Screening crystals that contain antimony for a chosen estimated Vickers hardness

Runs with PBEsol in the unnamed code are used to find a crystal with an estimated Vickers hardness of 4.9 GPa, within 0.1 GPa. There are 15 crystals that contain antimony to choose from, and they are calculated one at a time.

The bulk modulus of each candidate is known from earlier calculations. The table lists these values.

```
candidate	structure	bulk modulus (GPa)
In5SbAs3P	R3m	54
AlGaIn2Sb3As	Cm	50
AlB2Sb3	C222_1	81
Al3InSb3As	R3m	54
Al3SbAsP	Pmm2	69
Ga6Sb2AsP3	P3m1	67
GaIn2Sb2P	I-4m2	52
In5Sb2P3	I-4m2	55
AlGaIn2Sb4	P-4m2	46
Ga3InSb2As2	P3m1	56
Al2GaB3Sb6	P3m1	68
Ga3SbAsP	Imm2	66
Al3GaSb3P	R3m	59
In6Sb2AsP3	P3m1	54
Al2GaSb2As	Cm	58
```

For crystals that contain antimony, earlier results link bulk modulus and estimated Vickers hardness. A higher value of one mostly comes with a higher value of the other. The choice of candidates follows this.

The first run is for Al2GaB3Sb6. It gives 5.5 GPa. The result is too high. So the search turns to a lower bulk modulus. The choice is Ga3SbAsP, at 66 GPa. Its result is 6.1 GPa. Contrary to the rule of thumb, Ga3SbAsP moved the result away from the target. Other factors besides the bulk modulus play a part. The search goes on from here. To bring the value down, a lower bulk modulus was needed. Al2GaSb2As, with a bulk modulus of 58 GPa, came next and gave 4.9 GPa. The tolerance is met. The search ends after three runs.